We determine the strain along [100] under uniaxial stress at which the mean nearest-neighbour distance of AlGa4InN6 (Cm) reaches 1.951 Å to within 0.001 Å, using MACE-MPA-0 calculations performed with MACE 0.3.16. The set of settings at which runs were possible comprises -1, 0, +1 and +2 % and no others.

An initial calculation at 0 % yields 1.955 Å. The current value is too high. As stretching a crystal usually moves its atoms apart, the appropriate next setting is −1 %, for which the calculation returned 1.951 Å. With this result inside the tolerance, the search is complete after two runs in total.